We search 10 crystals that contain selenium for a crystal with a maximum zone-centre phonon frequency without LO shift of 373.1 cm⁻¹, accepting deviations up to 9.0 cm⁻¹. Each candidate is calculated separately with MACE-MPA-0 in MACE.

For every candidate the mean atomic mass is known in advance, and it is given in the table below.

| candidate | mean atomic mass (u) |
|---|---|
| Na6SeC (P-6m2) | 28.62 |
| Co2SeC (Pmn2_1) | 52.21 |
| Na2In2SeO3 (Imm2) | 50.32 |
| GaIn3Te2Se2 (F222) | 103.42 |
| ZnCu2PbSe4 (I-42m) | 89.44 |
| CuPSe (Pnma) | 57.83 |
| NiPtSe2 (P-3m1) | 102.93 |
| InCuSeS (Pmm2) | 72.35 |
| TaNb3Se8 (Cmmm) | 90.95 |
| Cd4As2Se (P-6m2) | 96.92 |

For crystals that contain selenium, earlier results indicate that a higher mean atomic mass mostly comes with a lower maximum zone-centre phonon frequency without LO shift, so the next candidate is picked accordingly. The first candidate is Co2SeC, for which the maximum zone-centre phonon frequency without LO shift comes out as 430.3 cm⁻¹. This is too high, so the next candidate should have a higher mean atomic mass. We choose InCuSeS, whose mean atomic mass is 72.35 u, and obtain 262.5 cm⁻¹. The straight line through the last two results hits the target near 59.08 u in mean atomic mass. Of the crystals left, CuPSe is nearest, with 57.83 u. It comes out at 372.8 cm⁻¹. With this value inside the tolerance, the crystal sought has been found, and the search ends after three runs.